### Setting the biaxial strain in the (001) plane for a target minimum direct gap in Y3BePS4 (P-43m)

At which biaxial strain in the (001) plane does the minimum direct gap of Y3BePS4 (P-43m) reach 1.50 eV, to within 0.02 eV? Calculations with PBEsol in SIESTA 5.4.2 answer the question. All geometries had first been relaxed with PBE, a different method from the one used here. The available runs cover -4.5, -3, -1.5 and 0 % and nothing in between.

The first run, at 0 %, gives 1.66 eV. The search began at one boundary of the settings, where the value proved too high. Moving to the only side left, it tries -3 % and finds 1.46 eV.

Between -3 % and 0 % the value should pass the target, so -1.5 % is the next choice. The result is 1.56 eV. None of the settings works. The target of 1.50 eV lies between the values from -3 % and -1.5 %, adjacent settings that both fall outside the tolerance. Of these, -3 % is closer, with 1.46 eV. Interpolating linearly, the target corresponds to about -2.4 %.